The aim is to find, among 9 crystals that contain silicon, a crystal with a band gap of 6.1 eV within 0.2 eV. Candidates are calculated one after another with HSE06 in VASP. All geometries had been relaxed with PBEsol prior to the calculations reported here. For every candidate, the mean atomic mass is known in advance and given below.

| candidate | mean atomic mass (u) |
|---|---|
| Si3Sn (R3m) | 50.74 |
| ZrHfSiGeO8 (I-4m2) | 41.54 |
| MgSiSbN (P3m1) | 47.04 |
| Ti2SiO6 (C222) | 24.42 |
| GdSiO (R-3m) | 67.11 |
| ZnSiCS (R3m) | 34.38 |
| SiPbO3 (cubic perovskite) | 56.66 |
| Ba2Si (antifluorite) | 100.92 |
| Cs2SiSe3 (C2/m) | 88.47 |

The choice here is guided by earlier results for crystals that contain silicon: a higher mean atomic mass mostly comes with a smaller band gap. The search begins with Ba2Si. Its band gap is 0.3 eV. The result lies below the target. The next candidate therefore has a lower mean atomic mass: ZrHfSiGeO8, at 41.54 u, which gives 6.7 eV. A linear estimate from the last two results places the target near a mean atomic mass of 47.11 u. The closest remaining candidate is MgSiSbN (47.04 u), which yields 0.8 eV. No match was found. The expected mean atomic mass lies between 41.54 u and 47.04 u, based on the results collected and on the rule that steered the search. None of the candidates not yet tried falls inside this interval. The one that came closest was ZrHfSiGeO8, with 6.7 eV.